### Finding a chosen effective electron mass among crystals of space group Cm

Which of 10 crystals of space group Cm has an effective electron mass of 0.63 mₑ, within 0.02 mₑ? The effective electron mass is calculated for one candidate at a time. The calculations use PBE in CP2K. Earlier calculations give the band gap of each candidate. The table lists them.

```json
[
  {"candidate": "Mg3ZnCdO5", "band gap (eV)": 1.50},
  {"candidate": "Y3ScGaInN6", "band gap (eV)": 0.96},
  {"candidate": "Al5Ga3As7P", "band gap (eV)": 1.20},
  {"candidate": "ScAl4GaN6", "band gap (eV)": 3.37},
  {"candidate": "MnZn5Te4Se2", "band gap (eV)": 0.84},
  {"candidate": "Ti2SnPb3O9", "band gap (eV)": 2.13},
  {"candidate": "ZrHfGe2O8", "band gap (eV)": 3.29},
  {"candidate": "LuAl3O6", "band gap (eV)": 3.91},
  {"candidate": "Mg2Cd3Te4Se", "band gap (eV)": 1.06},
  {"candidate": "Zn2Cd3Te2Se2S", "band gap (eV)": 0.33}
]
```

Among crystals of space group Cm, a larger band gap mostly goes with a larger effective electron mass. Earlier results show this. We use it to pick the next candidate.

1. The first calculation is for Zn2Cd3Te2Se2S. It gives an effective electron mass of 0.06 mₑ.
2. This lies below the target. A larger band gap should help. ZrHfGe2O8 is taken next, with a band gap of 3.29 eV. The result is 0.62 mₑ.

The value lies within the tolerance. The crystal we wanted has been found.